The work function is to be calculated, candidate by candidate, for 15 films that contain silicon until one matches 5.21 eV within 0.07 eV. All runs use PBEsol in VASP. Earlier calculations give the mean nearest-neighbour distance of each candidate:

```
candidate         crystal structure                     film  mean nearest-neighbour distance (Å)
Ga2CuSiN4(11-20)              P-6m2                    4.8 Å                                1.837
NiPtSiGe(110)                  P4mm                    7.0 Å                                2.417
SrSi2(100)                 I4_1/amd                    8.8 Å                                2.583
CoNiSi4(100)                 P4/nmm                    5.6 Å                                2.289
Si3GeC2(100)                  I-4m2                    6.5 Å                                1.940
NiPdSi2(010)                   Pmmn                    9.9 Å                                2.352
WMoSi4(100)                    Cmmm                    9.0 Å                                2.529
Ti2CoPtSi2(010)              P2_1/m                    7.4 Å                                2.327
HfTiSiGe(010)                P2_1/m                    7.4 Å                                2.531
CoReSi2(001)                   P2_1                    9.3 Å                                2.341
TiTaSi2(100)                   Immm                    5.3 Å                                2.563
BaPtSi(001)                       –  10 Å, Pt at the surface                                2.593
NiRuSi2(110)                 P4/mmm                    4.1 Å                                2.402
NbCoNiSi2(100)                I-4m2                    7.1 Å                                2.285
ScNbSi2(100)                 Pmn2_1                    5.5 Å                                2.503
```

Guided by earlier results for films that contain silicon, in which the work function is mostly smaller where the mean nearest-neighbour distance is larger, the search proceeds accordingly.

The first candidate is NiPtSiGe(110), with a work function of 4.84 eV. Too low: the next candidate needs a smaller mean nearest-neighbour distance. NbCoNiSi2(100), at 2.285 Å, yields 4.73 eV. The rule of thumb fails for NbCoNiSi2(100), whose result moved away from the target. The mean nearest-neighbour distance alone does not decide the outcome. Since the value lies below the target, we choose Si3GeC2(100), a crystal with a smaller mean nearest-neighbour distance (1.940 Å). It returns 4.52 eV. Against expectation, the value for Si3GeC2(100) moved away from the target, showing that mean nearest-neighbour distance is not all that counts. To raise the result, the search moves to a smaller mean nearest-neighbour distance with Ga2CuSiN4(11-20) (1.837 Å), which gives 5.26 eV. After four runs, this crystal is identified as the one sought.